One candidate at a time, the Debye temperature of 13 crystals that contain hafnium is calculated with PET-MAD-S 1.6 in UPET 0.3.1 until one comes to 680.9 K within 10.0 K. For each candidate, the volume per atom from earlier calculations is as follows.

| candidate | structure | volume per atom (Å³) |
|---|---|---|
| ZrHf2TiN4 | Cm | 11.3 |
| HfPtGe | half-Heusler | 19.1 |
| ZrHfTiN3 | P3m1 | 11.1 |
| Hf3CuN4 | Pm-3m | 11.1 |
| Hf4TiC2N3 | R3m | 11.6 |
| HfNb5N6 | R32 | 10.8 |
| ZrHfCN | P-6m2 | 12.3 |
| Hf3Nb5C5N3 | Amm2 | 11.5 |
| Hf2Si3C5 | R3m | 12.5 |
| Hf4CN2 | I-4m2 | 13.5 |
| YHfC2 | R-3m | 14.3 |
| Hf3TaSiC | Aem2 | 16.0 |
| HfGe5N8 | R-3m | 10.5 |

For crystals that contain hafnium, earlier data link a larger volume per atom to a lower Debye temperature in most cases, and this steers the selection.

1. A first calculation, for YHfC2, gives 479.4 K.
2. As the value is below the target, HfGe5N8 is chosen next for its smaller volume per atom of 10.5 Å³. It yields 681.4 K.

The result is close enough to the target, and the search among crystals stops here.